## Finding the uniaxial strain along z that gives a target pressure for TiC (rock salt)

The aim is the uniaxial strain along z at which TiC (rock salt) has a pressure of 14.2 GPa (tolerance 1.0 GPa). Runs were done with PBE in the unnamed code. There are no runs outside -4.51, -0.52, +3.59 and +5.53 %, so intermediate settings cannot be checked.

At +5.53 % the result is −10.9 GPa.

The value so far is too low. Since stretching a crystal lowers the pressure in it, the next setting to try is +3.59 %, which gives −7.7 GPa.

The change was in the right direction but too small. A run at −4.51 % gives 13.8 GPa.

That is within the tolerance of the target, so the search stops here after three runs.